### Screening of crystals that contain selenium for a target band gap

The 13 candidates are crystals that contain selenium, and the aim is a band gap of 3.100 eV within 0.090 eV. Calculations use HSE06@PBE in GPAW 26.7.0, one candidate per run. The geometries used here come from an earlier relaxation with PBE.

Known in advance for all candidates is the mean atomic mass, given in the following table.

\begin{tabular}{lrr}
\hline
candidate & structure & mean atomic mass (u) \\
\hline
Rb3NbSe4 & I-42m & 83.15 \\
Zn2Cd5HgSe8 & P3m1 & 95.32 \\
Zn5Te2SeS2 & C222\_1 & 72.52 \\
MgCd2Se3 & P6\_3mc & 81.01 \\
PbSeO3 & P2\_1/m & 66.83 \\
ZnCd4Te2Se2S & Cm & 96.02 \\
Zn2SeS & P-4m2 & 60.45 \\
ZnBeSe2 & P3m1 & 58.08 \\
CsRbLu2Se4 & P-1 & 110.53 \\
GePb5Se2S4 & C2/m & 116.23 \\
ZnIn2Se4 & I-4 & 87.27 \\
Y2SeO2 & P-3m1 & 57.76 \\
Mg2Cd4SeS5 & P3m1 & 61.46 \\
\hline
\end{tabular}

The choice was guided by earlier results for crystals that contain selenium: where the mean atomic mass is higher, the band gap is mostly smaller.

1. The search starts with CsRbLu2Se4, for which a band gap of 2.831 eV is obtained.
2. The result is too low, so a crystal with a lower mean atomic mass is taken next: ZnCd4Te2Se2S, with 96.02 u. It gives 1.034 eV.
3. Contrary to the rule of thumb, the value for ZnCd4Te2Se2S lies further from the target. Evidently more than the mean atomic mass matters. The search proceeds. Since the last value falls short of the target, a candidate with a lower mean atomic mass is chosen. Y2SeO2 (57.76 u) gives 3.197 eV.
4. Linear estimate: a mean atomic mass of about 59.48 u. Nearest remaining candidate: Zn2SeS, at 60.45 u. Result: 2.532 eV.
5. To bring the result up, ZnBeSe2 is calculated next, with a lower mean atomic mass of 58.08 u. It gives 3.134 eV.

This crystal is the one sought, and the search ends.